# Sc2GeSe4 (I-4m2): setting the formation energy by share of Se replaced by S

At which share of Se replaced by S does Sc2GeSe4 (I-4m2) reach a formation energy of -1.250 eV/atom, to within 0.007 eV/atom? This is settled by PBE calculations run in VASP. Runs can be done at 0, 25, 50, 75 and 100 % only.

Starting point 0 % yields -1.191 eV/atom.

With the starting run at the edge of the range and its value too high, all remaining candidates lie on one side. Result for 25 %: -1.223 eV/atom.

The target should fall at about 46 %, going by a straight line through the last two runs. 50 % is the nearest available choice and gives -1.254 eV/atom.

That is within tolerance, so the search stops here.